Out of 9 crystals of space group P3m1, we want the one with a volume per atom of 11.3 Å³ within 0.6 Å³. The volume per atom comes from rVV10 calculations in the unnamed code, done candidate by candidate.

For every candidate we already know the mean atomic mass. It is listed below.

| candidate | mean atomic mass (u) |
|---|---|
| Ti3WTe2Se5S | 84.1 |
| HgPbTe2 | 165.7 |
| Ti3VSe2S6 | 45.4 |
| NbSi2C3 | 30.9 |
| Sc5SbTe7Se2 | 93.2 |
| MgZn2Hg3O6 | 71.1 |
| In2B4Sb3N3 | 56.7 |
| TiMoSe2S2 | 61.0 |
| Pt2TeSe2S | 118.0 |

Among crystals of space group P3m1, a higher mean atomic mass mostly goes with a larger volume per atom, according to earlier results. This tells us where to look first.

First up is HgPbTe2, with a result of 42.1 Å³.

To bring the value down we choose a lower mean atomic mass: NbSi2C3 has 30.9 u and gives 11.2 Å³.

This is within the tolerance, so the search ends with this crystal after two runs.